Adjusting the biaxial strain in the (001) plane to obtain a target band gap for Si3GeO8 (C2/m)

We searched for the biaxial strain in the (001) plane that brought the band gap of Si3GeO8 (C2/m) to 3.43 eV, within 0.02 eV, using PBEsol calculations performed with GPAW. The grid of settings comprised 0, +0.8, +1.6 and +2.4 % only.

At 0 %, the initial calculation yielded 3.71 eV. The starting run was made at the end of the available range, and its value was too high. Only settings on one side were left, and +0.8 % was tried next. It gave 3.56 eV. From the last two points, a linear estimate put the target at roughly +1.49 %. The closest setting, +1.6 %, was used next and gave 3.43 eV. This agreed with the target of 3.43 eV within the tolerance, and no more runs were needed after three runs.